The aim is to find the biaxial strain in the plane normal to [001] that gives Ag (fcc) an energy above the undeformed crystal of 2.6 meV/atom, within 0.3 meV/atom. This is worked out with a series of calculations using r2SCAN in the unnamed plane-wave code. Runs are possible at +0.5, +1, +1.5, +2, +2.5 and +3 %, and at no other settings.

The search opens at +2.5 %, with a result of 4.1 meV/atom.

Physics gives a clear hint here, since the energy rises as the crystal is deformed further. As the value so far is too high, the next step is +1 %, which yields 0.8 meV/atom.

The target sits between what +1 % and +2.5 % gave, so the next run goes in between, at +2 %, and yields 2.8 meV/atom.

This meets the target of 2.6 meV/atom within the tolerance, so no further runs are needed. In all, the search took three runs.